The maximum zone-centre phonon frequency without LO shift of crystals of space group Immm that contain platinum and the search for a match

Can one of 12 crystals of space group Immm that contain platinum reach a maximum zone-centre phonon frequency without LO shift of 282.1 cm⁻¹? A match within 9.0 cm⁻¹ counts. We test candidates one after another with PET-OMat-S, run in UPET. Earlier calculations give the bulk modulus of each candidate. The table lists them.

| candidate | bulk modulus (GPa) |
|---|---|
| Co2PtSi6 | 166.66 |
| Al6Co2Pt | 119.02 |
| Ni4PtSi10 | 149.64 |
| Pt2Os | 283.20 |
| Mn2Pt | 179.59 |
| Co2PtGe6 | 118.24 |
| MnNi5PtRu | 185.17 |
| Fe2CoPt | 177.02 |
| CoPt2Si6 | 154.49 |
| Pt4Ru | 248.87 |
| MnCoNi5Pt | 180.85 |
| Pd2Pt4Si2Ge | 171.85 |

Earlier results give a useful hint, at least for crystals of space group Immm that contain platinum. The bulk moduli and maximum zone-centre phonon frequencies without LO shift mostly move in opposite directions. So a candidate with a higher bulk modulus likely has a lower maximum zone-centre phonon frequency without LO shift.

Al6Co2Pt comes first. It gives 333.3 cm⁻¹.

That is too high. So the next crystal should have a higher bulk modulus. We pick Ni4PtSi10, with 149.64 GPa. It gives 426.9 cm⁻¹.

The result for Ni4PtSi10 moved away from the target, against the rule of thumb. So the bulk modulus is not all that counts. The search goes on. To bring the value down, we need a higher bulk modulus. Pt4Ru has 248.87 GPa and gives 179.6 cm⁻¹.

The result is below the target. We turn to a crystal with a lower bulk modulus: MnNi5PtRu, at 185.17 GPa. Its result is 257.5 cm⁻¹.

Draw a straight line through the last two points. It reaches the target at a bulk modulus of roughly 165.05 GPa. Co2PtSi6, at 166.66 GPa, is the closest match left. It gives 396.0 cm⁻¹.

A straight line through the last two results puts the target at a bulk modulus of about 181.88 GPa. Of the crystals left, MnCoNi5Pt comes closest, at 180.85 GPa. It gives 273.2 cm⁻¹.

So the search has found its crystal. It took six runs.